Setting the band gap of ScAlGa2N4 (P-42m) by way of the pressure

The target for ScAlGa2N4 (P-42m) is a band gap of 3.871 eV, within 0.030 eV. The setting to find is the pressure, and HSE06 calculations in VASP 6.6.1 are used for it. Before the calculations, each structure was relaxed with PBEsol. Keep in mind that runs are restricted to 0, 4, 8, 12 and 16 GPa.

The search begins at 8 GPa, with a result of 4.150 eV. The value is above the target. To see which way the setting acts, we try 16 GPa and get 4.390 eV.

Drawing a straight line through the last two results gives roughly −1.3 GPa. The nearest setting we can use is 0 GPa, and it gives 3.874 eV. Good enough. The search is finished.